For Si3Ge5Sn2 (Imm2), the aim is to find the strain along [010] under uniaxial stress at which the volume per atom comes to 24.36 Å³ within 0.03 Å³. Calculations with vdW-DF-cx, carried out in VASP 6.6.1, settle the matter. The calculations, however, can be carried out only at the settings -1.5, 0, +1.5 and +3 %, and the answer must therefore be sought among these values.

At +1.5 %, the starting point, the result is 24.57 Å³.

It is known that stretching a crystal usually gives it more volume. With the current value too high, this fixes the side on which the search must continue, and the run with 0 % returned 24.36 Å³.

The run at 0 % gives 24.36 Å³, which lies within the tolerance, so 0 % is the answer.